Calculations with PBEsol in VASP are used to find, among 12 crystals of space group P4/mmm, a crystal whose density equals 3.73 g/cm³ to within 0.40 g/cm³. Only one candidate is calculated at a time. The table below summarizes the mean atomic mass of each candidate, which does not need to be calculated.

| candidate | mean atomic mass (u) |
|---|---|
| NaB | 16.9 |
| Be | 9.0 |
| LaBi2ClO4 | 82.0 |
| Ti4CuAg | 60.5 |
| TlSn | 161.5 |
| Ga2GeO4 | 39.4 |
| K | 39.1 |
| TlAsF4 | 59.2 |
| TaVN2 | 65.0 |
| KScS2 | 37.0 |
| Si3Br | 41.0 |
| Ta4O | 148.0 |

For crystals of space group P4/mmm, a higher mean atomic mass has been found in earlier results to go mostly with a higher density, and the selection was guided accordingly.

Starting with LaBi2ClO4, a value of 7.79 g/cm³ is obtained. Since the value is too high, the search moves to a lower mean atomic mass. For K, with 39.1 u, 0.80 g/cm³ is obtained. Based on a straight line through the last two values, the target lies at a mean atomic mass of approximately 57.1 u. The closest candidate not yet calculated is TlAsF4, at 59.2 u, and its result is 6.64 g/cm³. A straight line through the last two results places the target at a mean atomic mass of about 49.2 u. Of the remaining candidates, Si3Br (41.0 u) comes closest and gives 3.94 g/cm³. As this value lies within the tolerance of the target, the search among the crystals was concluded with this candidate.